The target is a shear modulus of 46.86 GPa, within 2.00 GPa. There are 13 crystals that contain gold to choose from. Candidates are calculated one by one, using PBE in VASP 6.6.1. The mean nearest-neighbour distance of every candidate is known from earlier calculations. Here they are.

\begin{tabular}{lrr}
\hline
candidate & structure & mean nearest-neighbour distance (Å) \\
\hline
Li7AgAuN3 & R3m & 2.0515 \\
Nb6AuPt & Pm-3 & 2.6476 \\
Au3Pd & Cu3Au type & 2.8998 \\
AuSn3 & Cu3Au type & 3.2841 \\
AuPd & P4/mmm & 2.8553 \\
Li2AgAu & Heusler & 2.7206 \\
CoAu & P4/mmm & 2.7321 \\
AlAuS2 & P6\_3/mmc & 2.3399 \\
K4AgAuSb2 & C2/m & 3.1457 \\
Cu3Au & Cu3Au type & 2.6738 \\
CoAuSi2 & Pmc2\_1 & 2.3230 \\
AlInAu & half-Heusler & 2.7570 \\
AgAu & WC type & 2.9359 \\
\hline
\end{tabular}

Among crystals that contain gold, a larger mean nearest-neighbour distance mostly goes with a lower shear modulus. Earlier results show this. We use it to pick the next candidate.

First comes Au3Pd. Its result is 20.70 GPa. Too low. The next candidate needs a smaller mean nearest-neighbour distance. That is Nb6AuPt, at 2.6476 Å. Its result is 80.00 GPa. The last two results define a straight line. That line meets the target at a mean nearest-neighbour distance near 2.7885 Å. So AlInAu is next, at 2.7570 Å. It yields 23.28 GPa. A linear estimate points to a mean nearest-neighbour distance of roughly 2.7115 Å. Of the remaining crystals, Li2AgAu is closest, with 2.7206 Å. The calculation gives 15.15 GPa. Li2AgAu shows the limits of the guide. Its result is further from the target. The mean nearest-neighbour distance does not explain everything. The search goes on. To raise the value, a crystal with a smaller mean nearest-neighbour distance is needed. Cu3Au, with 2.6738 Å, gives 45.68 GPa. The search ends here. This crystal is the one sought.